Our question is which of 11 films with (110) faces has an ionisation energy equal to 5.471 eV, within a tolerance of 0.040 eV. We answer it by calculating one candidate at a time, with PBE+D3(BJ) in CP2K 2026.2. For each candidate, the band gap is known from earlier calculations and is shown below.

| candidate | crystal structure | film | band gap (eV) |
|---|---|---|---|
| SiO2(110) | rutile | 5.9 Å | 4.03 |
| GaP(110) | – | 10 Å, P at the surface | 0.99 |
| InP(110) | zinc blende | 12.6 Å | 1.05 |
| InAs(110) | zinc blende | 10.8 Å | 0.60 |
| RbKIBr(110) | P4/mmm | 14.1 Å | 4.10 |
| SiC(110) | zinc blende | 6.2 Å, H-capped | 2.69 |
| GeSn(110) | zinc blende | 8.6 Å, H-capped | 0.68 |
| KF(110) | rock salt | 5.6 Å | 4.32 |
| Hg2TeSe(110) | Pmc2_1 | 11.6 Å | 0.39 |
| ZnCdTe2(110) | I-42d | 4.5 Å | 2.30 |
| AlAs(110) | zinc blende | 4.1 Å | 1.87 |

Earlier results for films with (110) faces show that those with a larger band gap mostly have a higher ionisation energy. We use this trend to guide our choice.

We begin with GaP(110). Its ionisation energy comes out as 5.276 eV. This is too low, so we next choose a crystal with a larger band gap: InP(110), whose band gap is 1.05 eV. It gives 5.290 eV. The result falls short of the target. Following the rule of thumb, we move to a larger band gap and calculate AlAs(110), whose band gap is 1.87 eV. The result is 5.483 eV. This crystal meets the target within the tolerance, which concludes the search.